**Which biaxial strain in the (010) plane brings the mean nearest-neighbour distance of Ni3Sn4 (C2/m) to a set value?**

The task is to find the biaxial strain in the (010) plane at which Ni3Sn4 (C2/m) has a mean nearest-neighbour distance of 2.5675 Å, within 0.0004 Å. Calculations with PET-OMAD-S in UPET 0.3.1 provide the answer. Only the settings -0.8, 0, +0.8 and +1.6 % are available for runs.

The first run, at +1.6 %, gives 2.5709 Å.

So far the result is too high. We know that stretching a crystal usually moves its atoms apart. This tells us which side to search, and the next run uses +0.8 %, which gives 2.5686 Å.

Still short of the target, you push on to 0 %. The result is 2.5665 Å.

None of the available settings works. The results for 0 % and +0.8 % enclose the target of 2.5675 Å, and both lie outside the tolerance. Of the two, 0 % comes closest with 2.5665 Å. A linear estimate places the target at about +0.38 %.